**Finding the pressure that gives NiCu3 (Cmmm) a desired lattice parameter a**

The question here is at which pressure the lattice parameter a of NiCu3 (Cmmm) reaches 2.641 Å, within 0.001 Å. Calculations with PBEsol in GPAW are used to answer it. Calculations are available only at the following settings: 0, 1.5, 3, 4.5 and 6 GPa.

We begin at 0 GPa and obtain 2.646 Å. With the result too high, we can rely on a simple physical fact: pressure usually shortens the lattice parameters. The setting that this suggests next is 3 GPa, and it gives 2.636 Å. Drawing a straight line through the two most recent results, the target lies at roughly 1.5 GPa. At the nearest setting, 1.5 GPa, the result is 2.641 Å. The result lies within the tolerance of the target value, so no further runs are needed.